This section searches for the biaxial strain in the (001) plane that brings the minimum optical phonon frequency of Mg2ZnCdO4 (Pm) to 70.7 cm⁻¹, within 0.8 cm⁻¹. All runs use PBEsol in VASP. The calculations are possible at -2, -1, 0, +1 and +2 % and at no other setting.

At -2 %, our first run yields 66.6 cm⁻¹. I start at one end of the range, and the result falls short. This leaves settings on one side only. With 0 %, the value becomes 75.1 cm⁻¹. A straight line through the last two runs reaches the target at about -1.0 %. The nearest available setting is -1 %, which gives 71.0 cm⁻¹. Since the value is within the tolerance, the search ends.